At which biaxial strain in the (0001) plane does Sc3Al2N5 (R-3m) reach a minimum direct gap of 1.253 eV, within 0.020 eV? We settle this with PBE calculations done in FLEUR MaX-R8.1. We did not relax the structures with the same method. They had been relaxed with PBEsol before these calculations. The setup allows runs at -4.5, -3, -1.5 and 0 % only, and nothing in between.

The search begins at 0 %, with a result of 1.532 eV.

The first run already used the setting at the end of the range, and its value came out too high. Only settings on one side remain, so the next run used -3 %, which gave 1.249 eV. The value is within the tolerance, and we stopped the search at this point, after two runs in total.